Finding the strain along [001] under uniaxial stress that gives ThCr2B6 (Immm) a chosen mean nearest-neighbour distance

For ThCr2B6 (Immm), I searched for the strain along [001] under uniaxial stress that gives a mean nearest-neighbour distance of 1.960 Å within 0.001 Å, using calculations with SevenNet-l3i5 in SevenNet. My calculations are limited to the settings -3, -2, -1 and 0 %.

I began with a run at 0 %, which gave 1.967 Å.

Because stretching a crystal usually moves its atoms apart, and my value was too high, I tried -2 % next and obtained 1.954 Å.

From a linear estimate based on the last two runs, the target should be at about -1.1 %. I ran the closest available setting, -1 %, and got 1.960 Å.

The result is within the tolerance, which ended the search after three runs.